The target is a Poisson's ratio of 0.310 ± 0.002 for Al3InO6 (R3). The share of Al replaced by Ga is varied and each setting is evaluated with PBE in the unnamed plane-wave code. Calculations are available only at the following settings: 0, 33.3, 66.7 and 100 %.

Starting at 0 %, the calculation returns 0.271. With the first result, obtained at the end of the range, lying below the target, the remaining candidates all lie on one side. 33.3 % follows and yields 0.276. The last step moved toward the target but not far enough. The next run, at 66.7 %, gives 0.309. With this result inside the tolerance, the search concludes after three runs.

For reference, the full set of runs is tabulated below in order of execution.

| share replaced (%) | Poisson's ratio |
|---|---|
| 0 | 0.271 |
| 33.3 | 0.276 |
| 66.7 | 0.309 |